Adjusting the share of S replaced by P to set the lattice parameter c of Zn2CdSeS2 (Cm)

The question here is at which share of S replaced by P the lattice parameter c of Zn2CdSeS2 (Cm) reaches 9.678 Å, within 0.005 Å. We answer it with PBE calculations in VASP 6.6.1. For this question the available settings are 0, 8.33, 12.5 and 25 %. Intermediate values cannot be run.

Our starting point is 8.33 %, which gives 9.646 Å. The result lies below the target, but a single run says nothing about the direction. A second run at 0 % gives 9.623 Å. Following a straight line through the last two runs leads to roughly 19.9 %. The closest available setting, 25 %, yields 9.723 Å. The last two points, joined by a straight line, suggest about 13.8 %. We take the nearest available setting, 12.5 %, which gives 9.675 Å. At 12.5 % we obtain 9.675 Å, close enough to 9.678 Å. That ends the search after four runs.

The table below lists all of the runs described above, in the order in which they were made.

| share replaced (%) | c (Å) |
|---|---|
| 8.33 | 9.646 |
| 0 | 9.623 |
| 25 | 9.723 |
| 12.5 | 9.675 |